Screening crystals that contain oxygen by density

Calculations with PBEsol+D3 in SIESTA are used to find which of 9 crystals that contain oxygen has a density of 2.29 g/cm³, within 0.10 g/cm³. They are made for one candidate at a time.

The table below gives the mean atomic mass of each candidate, which is known beforehand.

```
candidate             mean atomic mass (u)
AlGaO3 (R-3)                          28.9
MgO (rock salt)                       20.2
LiNO2 (Imm2)                          13.2
Mg4Se3O (Pm-3m)                       43.8
ZnCd3O4 (P-43m)                       58.3
Mg3Zn5O8 (Pm)                         33.0
Lu2SO2 (Ima2)                         82.8
CO2 (P4_12_12)                        14.7
Ba2Zn3As2O2 (I4/mmm)                  72.5
```

Among crystals that contain oxygen, a higher mean atomic mass has mostly gone together with a higher density in earlier results, and the search makes use of this.

The first candidate is Mg3Zn5O8, whose density comes out as 4.66 g/cm³.

This is too high, so the next candidate should have a lower mean atomic mass: LiNO2, with a mean atomic mass of 13.2 u. It gives 2.24 g/cm³.

Since the result is within the tolerance, the search has found its crystal.